Our question: at what strain along [001] under uniaxial stress does the volume per atom of BeI2 (Ibam) reach 33.20 Å³, within 0.02 Å³? We answer it with PBE+D3(BJ) calculations in GPAW. Keep in mind that we cannot pick any setting we like. Runs exist for -0.8, 0, +0.8 and +1.6 % and nothing else.

The first run is at 0 %. It gives 33.36 Å³.

We are too high at the moment. Recall that stretching a crystal usually gives it more volume. This points us to −0.8 %, which gives 33.20 Å³.

This is close enough to the target of 33.20 Å³. We stop here.